Reaching a chosen density of states near the Fermi level in W2Mo (I4/mmm) by adjusting thickness of a film with (001) faces

The question here concerns W2Mo (I4/mmm): what thickness of a film with (001) faces brings its density of states near the Fermi level to 1.02 states/eV per atom, give or take 0.06 states/eV per atom? Calculations with PBEsol, carried out in VASP, provide the answer. In answering it, we can draw only on calculations at 4.7, 9.4, 14.2 and 18.9 Å, the settings at which runs are possible.

The first run, at 14.2 Å, gives 0.82 states/eV per atom.

This is too low, and a single run does not tell us which way to move, so a second run is made at 4.7 Å. It gives 2.01 states/eV per atom.

Because the target falls between the values found at 4.7 Å and 14.2 Å, we next try 9.4 Å, which gives 0.98 states/eV per atom.

With this result inside the tolerance, the search stops, having taken three runs in total.